I looked for a crystal among 11 crystals of space group Pm that contain nitrogen whose density is 4.6 g/cm³, allowing 0.1 g/cm³ either way, using PBEsol in SIESTA on one candidate at a time. The candidates and their mean atomic masses, which are already known:

\begin{tabular}{lr}
\hline
candidate & mean atomic mass (u) \\
\hline
ZrSi4GeN8 & 27.7 \\
Si3Ge3N8 & 29.6 \\
V3In3N8 & 43.5 \\
Hf3Si3N8 & 52.3 \\
Zr3Si3N8 & 33.6 \\
Ti3Si3N8 & 24.3 \\
Hf3Nb2Mo3N8 & 70.1 \\
AlGaIn2N4 & 47.8 \\
Hf2Si2GeSnN8 & 51.2 \\
Al5InP4N2 & 33.5 \\
GaInAsN & 68.4 \\
\hline
\end{tabular}

Among crystals of space group Pm that contain nitrogen, a higher mean atomic mass has mostly gone with a higher density in earlier results, so I let that guide which candidate to try.

For Hf3Si3N8, the first candidate, I get 6.5 g/cm³. The result is too high. Next is Zr3Si3N8, whose mean atomic mass is lower at 33.6 u, and it gives 4.1 g/cm³. To bring the value up I go to a higher mean atomic mass: AlGaIn2N4 at 47.8 u gives 6.0 g/cm³. Too high, so I move to a lower mean atomic mass and pick V3In3N8 (43.5 u). The result is 4.9 g/cm³. This entry ends the search. Judging by the computed values and the rule I followed, the target crystal would need a mean atomic mass from 33.6 u to 43.5 u. I could not find an untried candidate within those bounds. Of all results, V3In3N8's 4.9 g/cm³ was the closest.